**Which of the crystals of two elements reaches a target density**

Among 11 crystals of two elements, we look for a density of 3.21 g/cm³ within 0.60 g/cm³, computing each candidate with MACE-MPA-0 in MACE.

We start from the mean atomic mass, which is known for all candidates:

| candidate | structure | mean atomic mass (u) |
|---|---|---|
| InPd | P3m1 | 110.62 |
| TaIr3 | Cu3Au type | 189.40 |
| Si9C | R3m | 26.48 |
| Al2Ni | P-62m | 37.55 |
| Li3Ag | P6_3/mmc | 32.17 |
| LiB | NiAs type | 8.88 |
| AlIr | CsCl type | 109.60 |
| Nb2Mo3 | C2/m | 94.73 |
| Au8Pt | I4/mmm | 196.76 |
| MgTe | rock salt | 75.95 |
| InAu | P4/mmm | 155.89 |

Earlier results indicate that, among crystals of two elements, the density is mostly higher when the mean atomic mass is higher. We let this guide the search.

We start with InPd. The calculation gives 9.18 g/cm³. Since the result is too high, we go to a lower mean atomic mass: Li3Ag, at 32.17 u, gives 3.08 g/cm³. That is within the tolerance, so the search has found its crystal.